Using biaxial strain in the (11-20) plane to adjust the mean nearest-neighbour distance of InTlB2O6 (R-3)

The question is this. At which biaxial strain in the (11-20) plane does the mean nearest-neighbour distance of InTlB2O6 (R-3) reach 1.535 Å, within 0.001 Å? We answer it with calculations using PBEsol in GPAW 26.7.0. Runs can only be made at -3, -2, -1 and 0 %.

The search begins at −1 %, and this run gives 1.541 Å.

Here the result is too high. Since stretching a crystal usually moves its atoms apart, we can tell where to look rather than guess. The next run uses −2 %, and it yields 1.535 Å. We are now within the tolerance, and the search is complete.